Finding the isotropic strain that gives BN (wurtzite) a target volume per atom

Here I determine, with PBEsol calculations in the unnamed code, the isotropic strain at which BN (wurtzite) has a volume per atom of 6.07 Å³ within 0.03 Å³. The available settings are 0, +0.6, +1.2, +1.8, +2.4 and +3 %, and I have no runs between them.

At 0 %, the first result is 5.88 Å³. Because a stretched lattice has more volume per atom and the current value is too low, the next setting to try is +1.2 %. It gives 6.09 Å³. This result is within the tolerance, which ends the search after two runs.